**Selection by Fermi velocity from crystals of two elements**

Which of 8 crystals of two elements has a Fermi velocity of 3.275 ×10⁵ m/s, within 0.200 ×10⁵ m/s? Fermi velocity is calculated for one candidate at a time with WC in Quantum ESPRESSO. Crystal structures were relaxed with r2SCAN before these calculations. Mean atomic mass is already known for each candidate:

| candidate | structure | mean atomic mass (u) |
|---|---|---|
| TiC | rock salt | 29.9 |
| TiPd | Pmma | 77.1 |
| KC2 | I4/mmm | 21.0 |
| InSb | I-4m2 | 118.3 |
| SrCd | CsCl type | 100.0 |
| KN2 | I4/mmm | 22.4 |
| Pt3Rh | Cu3Au type | 172.0 |
| LaC2 | I4/mmm | 54.3 |

For crystals of two elements, earlier results indicate that the Fermi velocity is mostly higher where the mean atomic mass is higher. Candidates are selected accordingly. Candidate 1: InSb, result 11.757 ×10⁵ m/s. Above target. A candidate with a lower mean atomic mass is taken: KC2, mean atomic mass = 21.0 u, giving 1.035 ×10⁵ m/s. A straight line through the last two results puts the target at a mean atomic mass of about 41.3 u. Of the candidates left, TiC comes nearest, at 29.9 u, and it gives 5.607 ×10⁵ m/s. This is too high, so a crystal with a lower mean atomic mass is next: KN2, with 22.4 u. It gives 3.304 ×10⁵ m/s. Search complete: this crystal meets 3.275 ×10⁵ m/s.